The aim is to find the pressure at which the lattice parameter c of BN (P6_3/mmc) reaches 6.20 Å, within 0.02 Å. This is determined by a series of LDA calculations in Quantum ESPRESSO 7.5. Calculations are available only at the following settings: 0, 1, 2 and 3 GPa.

Starting at 0 GPa, one obtains 6.51 Å. The result up to this point is too high. Given that pressure usually shortens the lattice parameters, the setting 1 GPa is examined next. It gives 6.33 Å.

A linear estimate from the last two runs places the target near 1.7 GPa. The closest setting available is 2 GPa, which yields 6.19 Å. With this result inside the tolerance, the search is complete after three runs.